Which of 10 crystals that contain tin has a band gap of 1.232 eV, within 0.070 eV? The band gap is calculated for one candidate at a time with vdW-DF-cx in VASP. All calculations use structures relaxed beforehand with PBE.

The mean atomic mass, already known, is listed for each candidate below.

\begin{tabular}{lrr}
\hline
candidate & structure & mean atomic mass (u) \\
\hline
Hf3Si2Ge2SnO16 & Pmm2 & 46.3 \\
Ti2WSnS8 & C2/m & 54.6 \\
Mg2GeSnO6 & R3 & 33.6 \\
Si3Ge2SnC2 & Pm & 46.5 \\
Ag3Au3Sn2 & Amm2 & 144.0 \\
HfSiGeSnO8 & Imm2 & 43.8 \\
Sr2NbSnO6 & P4/mmm & 48.3 \\
Si9Sn & I-4m2 & 37.1 \\
Au4SnPbP4 & Amm2 & 123.8 \\
HfSi2Ge2Sn3O16 & Pmm2 & 41.3 \\
\hline
\end{tabular}

In earlier results for crystals that contain tin, those with a higher mean atomic mass were mostly the ones with a smaller band gap. This is used to pick the next candidate.

1. The first candidate is Ti2WSnS8, with a band gap of 0.000 eV.
2. This is too low, so a crystal with a lower mean atomic mass comes next: Mg2GeSnO6, whose mean atomic mass is 33.6 u. It gives 3.001 eV.
3. From a linear estimate through the last two results, the target lies near a mean atomic mass of 46.0 u. The closest remaining candidate is Hf3Si2Ge2SnO16, at 46.3 u, which gives 1.615 eV.
4. The last two results, joined by a straight line, point to a mean atomic mass of about 49.8 u. Taking Sr2NbSnO6 (48.3 u), the closest remaining, gives 0.000 eV.
5. The next candidate, Si3Ge2SnC2, has a lower mean atomic mass (46.5 u), as the last result was too low. It gives 0.000 eV.

Search outcome: the results so far and the rule guiding the search indicate that the wanted crystal should have a mean atomic mass between 46.3 u and 46.5 u. None of the untried candidates falls in that range. The closest value found was that of Hf3Si2Ge2SnO16, at 1.615 eV, after five runs.